**Tuning the strain normal to the plane of Si3GeC6 (Cm) through the biaxial strain in the (001) plane**

The strain normal to the plane of Si3GeC6 (Cm) should come to 1.414 %, within 0.100 %. I searched for the biaxial strain in the (001) plane that does this, using PBE in GPAW 26.7.0. We can only run it at -2, -1, +1 and +2 %.

At +2 %, the result was −1.200 %.

So far the value is too low. Since a crystal that is stretched in a plane usually gets thinner across it, the next setting should be −1 %. It gives 0.683 %.

A linear estimate from the last two runs puts the target near −2.2 %. I used −2 %, the closest setting available. The result was 1.411 %.

This lies within the tolerance of the target. The search took three runs.